Sr3MgPtO6 (R-3c): strain along [1-100] under uniaxial stress required for a specified uniaxial stress

Calculations with PET-MAD-S 1.6 in UPET 0.3.1 are used to find the strain along [1-100] under uniaxial stress at which Sr3MgPtO6 (R-3c) has a uniaxial stress of 2.368 GPa, within 0.300 GPa. The set of permitted settings is limited to -1.6, -0.8, +0.8 and +1.6 %.

The search starts at −0.8 %, where the result is −1.341 GPa. The current value is too low. Since more stretching needs more tensile stress, the next run uses +0.8 %, which gives 1.272 GPa. The linear estimate from the last two runs is about +1.47 %. The run at +1.6 %, the closest available setting, gives 2.505 GPa. This value is close enough to the target, and the search stops here.

The following table records every run in the sequence in which it was carried out.

\begin{tabular}{lr}
\hline
strain (\%) & uniaxial stress (GPa) \\
\hline
-0.8 & -1.341 \\
0.8 & 1.272 \\
1.6 & 2.505 \\
\hline
\end{tabular}